The question was at which biaxial strain in the (0001) plane the band gap of Ga3AlN4 (P3m1) reaches 2.533 eV, to within 0.030 eV. I've tried to answer it with r2SCAN calculations in the unnamed code. We can run at 0, +1, +2 and +3 %, but not at anything in between or beyond those.

A first calculation at 0 % came out at 2.801 eV. The first run used a setting at one end of the range, and its result was too high. That leaves only the settings on one side, so I tried +1 % next, which gave 2.745 eV.

The last step helped but fell short, so the next run went further, to +3 %. The result was 2.442 eV. Fitting a straight line to the last two runs points to about +2.4 %. The run at +2 %, as close to that as the settings allow, gave 2.599 eV. So the search ends without a match. The target, 2.533 eV, falls between the results for the neighbouring settings +2 % and +3 %, and neither is within the tolerance. The closest result is 2.599 eV, for +2 %. On a straight line between the two, the target would be met at about +2.4 %.

For reference, here are all the runs described above, in the order I did them.

<table>
<tr><th>strain (%)</th><th>band gap (eV)</th></tr>
<tr><td>0</td><td>2.801</td></tr>
<tr><td>1</td><td>2.745</td></tr>
<tr><td>3</td><td>2.442</td></tr>
<tr><td>2</td><td>2.599</td></tr>
</table>